### Crystal selection by phonon-limited resistivity at 300 K among crystals that contain titanium

Target: phonon-limited resistivity at 300 K of 15.5 μΩ cm, tolerance 1.0 μΩ cm. Candidates: 12 crystals that contain titanium. Method: r2SCAN. Program: the unnamed code. Calculations are made one candidate at a time.

Values of Drude plasma energy for all candidates are available from earlier calculations and are given in the table.

| candidate | Drude plasma energy (eV) |
|---|---|
| TiVCN (R3m) | 5.054 |
| TiNbN2 (Pmm2) | 3.853 |
| TiSiGe (F222) | 5.142 |
| Ti2NiMo (P4/mmm) | 4.610 |
| ZrTiC2 (P4/mmm) | 3.329 |
| TiMo3 (Immm) | 6.170 |
| TiMoN (Imma) | 3.891 |
| Ti2InW (P4/mmm) | 3.747 |
| HfTiCN (P4/mmm) | 5.999 |
| TiTa2N3 (Amm2) | 3.269 |
| TiNbC2 (P4/mmm) | 6.046 |
| Ti2CuW (P4/mmm) | 4.724 |

For crystals that contain titanium, earlier results indicate that Drude plasma energy and phonon-limited resistivity at 300 K mostly move in opposite directions: a higher Drude plasma energy goes with a lower phonon-limited resistivity at 300 K. This relation is used to select candidates.

For TiTa2N3, the first crystal calculated, the phonon-limited resistivity at 300 K comes out as 45.5 μΩ cm. Since the value exceeds the target, the search moves to a higher Drude plasma energy. HfTiCN, at 5.999 eV, gives 16.0 μΩ cm. This crystal is the one sought, and the search ends.